Locating the biaxial strain in the (001) plane that yields a desired maximum zone-centre phonon frequency without LO shift for ZrO2 (P4_2/nmc)

The aim is a maximum zone-centre phonon frequency without LO shift of 591.70 cm⁻¹ (tolerance 1.00 cm⁻¹) for ZrO2 (P4_2/nmc), to be reached by varying the biaxial strain in the (001) plane. Calculations use PBE in Quantum ESPRESSO. The accessible settings are restricted to 0, +1.2, +2.4 and +3.6 %.

The first run, at 0 %, gives 620.16 cm⁻¹. The opening run at the edge of the range produced a value that is too high. With one side excluded, the search continues at +1.2 %, which yields 607.43 cm⁻¹. A linear estimate from the last two points places the target near +2.7 %. We run the closest setting, +2.4 %, and obtain 600.13 cm⁻¹. A straight line through the last two runs reaches the target at about +3.8 %. The nearest available setting, +3.6 %, gives 592.33 cm⁻¹. The search is complete after four runs, since this value matches the target within the tolerance.